## Volume per atom of Si3Ge3N8 (R3) and the strain along [0001] under uniaxial stress required for a given value

Calculations with PBE in VASP are carried out at several values of the strain along [0001] under uniaxial stress until the volume per atom of Si3Ge3N8 (R3) lies within 0.010 Å³ of 10.722 Å³. The settings open to calculation are restricted to -0.75, 0, +0.75 and +1.5 %.

The search begins at 0 %, which gives 10.651 Å³. It is known that stretching a crystal usually gives it more volume. With the current value too low, the appropriate next setting is therefore +1.5 %, giving 10.748 Å³.

A straight line through the last two runs reaches the target at about +1.10 %. The nearest available setting, +0.75 %, gives 10.699 Å³. The search ends without a setting within the tolerance. Neighbouring settings +0.75 % and +1.5 % give results on either side of 10.722 Å³. Of these, +0.75 % is closer, with 10.699 Å³. Interpolating linearly places the target at about +1.10 %.